Target: a Young's modulus of 55.5 GPa, give or take 6.0 GPa. Candidates: 10 crystals of space group Pc. Method: PET-OMat-S in UPET 0.3.1, one crystal per run.

Earlier calculations give the volume per atom for each candidate, as follows.

| candidate | volume per atom (Å³) |
|---|---|
| Mg2SiGeN4 | 11.456 |
| ZrWO4 | 11.828 |
| HfVO4 | 10.912 |
| TaNbAsN | 16.526 |
| ZrVO4 | 11.087 |
| TiVO4 | 10.542 |
| CoNi2PdPt | 12.932 |
| HfSnS4 | 20.691 |
| In4SbAs3 | 31.316 |
| Zn2SiSnN4 | 12.168 |

For crystals of space group Pc, earlier results point one way: a larger volume per atom mostly comes with a lower Young's modulus. The choice of candidate follows this.

First candidate: Mg2SiGeN4. Its Young's modulus comes out at 236.4 GPa. The result is above the target, so we move to a larger volume per atom. In4SbAs3 has 31.316 Å³ and gives 59.0 GPa. That settles it. This crystal is the one looked for.